Among 12 films that contain indium, we look for one whose work function is 3.94 eV, allowing 0.03 eV. Each candidate's work function is calculated in turn using r2SCAN in the unnamed plane-wave code. We begin from the mean nearest-neighbour distances obtained in earlier calculations, shown for each candidate in the table that follows.

```
candidate	crystal structure	film	mean nearest-neighbour distance (Å)
ScInCu(11-20)	P6_3/mmc	4.5 Å	2.726
Ti2In5(100)	P4/mbm	14.9 Å	2.922
In4CuAg(100)	I422	10.2 Å	2.735
InAu3Sb2(110)	I4/mmm	8.4 Å	2.768
V2In(110)	I4/mmm	8.9 Å	2.487
AlIn5Sn(100)	–	12 Å, Sn at the surface	3.016
In2Ag(100)	I4/mcm	10.2 Å	2.849
Ga3InPt2(001)	–	8 Å, In at the surface	2.597
Al2InPd6Sb3(100)	–	8 Å, Al at the surface	2.636
LaInCu2(110)	–	7 Å, In at the surface	2.742
AlIn2Fe4(001)	–	10 Å, In at the surface	2.536
InAs(110)	rock salt	4.0 Å	2.620
```

Earlier results for films that contain indium show that those with a larger mean nearest-neighbour distance mostly have a smaller work function, and we use this to guide the choice of the next candidate.

1. The search starts with InAu3Sb2(110), for which the result is 4.40 eV.
2. The result is too high, so we pick Ti2In5(100), which has a larger mean nearest-neighbour distance of 2.922 Å. Its calculation gives 3.88 eV.
3. On a straight line through the last two points, the target corresponds to a mean nearest-neighbour distance of about 2.904 Å. We therefore take In2Ag(100), whose mean nearest-neighbour distance of 2.849 Å is the closest left, and obtain 3.95 eV.

This is the crystal we were looking for, so the search ends here after three runs.